**Searching crystals that contain lithium for a given minimum direct gap**

Which of these 10 crystals that contain lithium has a minimum direct gap of 2.141 eV, within 0.100 eV? We find out by calculating one candidate after another with HSE06 in the unnamed code. For every candidate, the volume per atom is available from earlier calculations. They are listed below.

| candidate | volume per atom (Å³) |
|---|---|
| LiScO2 (R-3m) | 12.41 |
| LiIn2AgS4 (I-4) | 23.84 |
| LiNbO2 (P6_3/mmc) | 9.42 |
| LiGa3As2Se2 (P-4m2) | 23.13 |
| LiAlCd2Se4 (I-42m) | 26.05 |
| LiInS2 (I-42d) | 22.82 |
| LiAgB2O4 (I-4) | 8.47 |
| Li2InBS4 (I-4) | 18.71 |
| Li3VTe4 (P-43m) | 36.00 |
| LiAgB2Se4 (I-4) | 18.39 |

Earlier results for crystals that contain lithium show that those with a larger volume per atom mostly have a smaller minimum direct gap. That guides the choice here.

The first crystal calculated is LiScO2. Result: 5.418 eV. The result is above the target, so we move to a larger volume per atom. Li3VTe4 has 36.00 Å³ and gives 2.077 eV. This is the crystal that was sought, with a value matching 2.141 eV.